**ZrSe2 (CdI2 type): locating the pressure that yields a chosen volume per atom**

Using MACE-MPA-0+D3(BJ) in MACE 0.3.16, runs on ZrSe2 (CdI2 type) are made at several values of pressure until the volume per atom comes to 22.453 Å³, within 0.100 Å³. It should be recorded that runs were possible at 0, 1.5, 3 and 4.5 GPa and at no other settings.

The series began at 0 GPa, with a result of 24.569 Å³. Since the value so far is too high and pressure lowers the volume per atom, the search continued with 3 GPa. This run gave 22.915 Å³.

A linear estimate from the last two results places the target near 3.8 GPa. The run at 4.5 GPa, the closest setting available, gave 22.403 Å³. The result agrees with the target of 22.453 Å³ within the tolerance, so no further runs are needed. The search took three runs.